We search 9 crystals of space group C2/m that contain boron for one with a density of 4.4 g/cm³, within 0.2 g/cm³. Each candidate is calculated separately with PBE in CP2K 2026.2. Known values of the mean atomic mass for the candidates:

```json
[
  {"candidate": "FeCuB8", "mean atomic mass (u)": 20.6},
  {"candidate": "La4B2N5", "mean atomic mass (u)": 58.8},
  {"candidate": "FeCoW4B4", "mean atomic mass (u)": 89.3},
  {"candidate": "FeWB8", "mean atomic mass (u)": 32.6},
  {"candidate": "Cr2WB3", "mean atomic mass (u)": 53.4},
  {"candidate": "Y2Re4Si2BC", "mean atomic mass (u)": 100.2},
  {"candidate": "FeMoB8", "mean atomic mass (u)": 23.8},
  {"candidate": "MnFeB8", "mean atomic mass (u)": 19.7},
  {"candidate": "In2BSb2P", "mean atomic mass (u)": 85.8}
]
```

In crystals of space group C2/m that contain boron, a higher density mostly goes with a higher mean atomic mass, according to earlier results. This guides the search.

1. We calculate FeMoB8 first and get 5.0 g/cm³.
2. Above target. MnFeB8 has a lower mean atomic mass, 19.7 u, and gives 4.5 g/cm³.

The result meets the target of 4.4 g/cm³, so this is our crystal.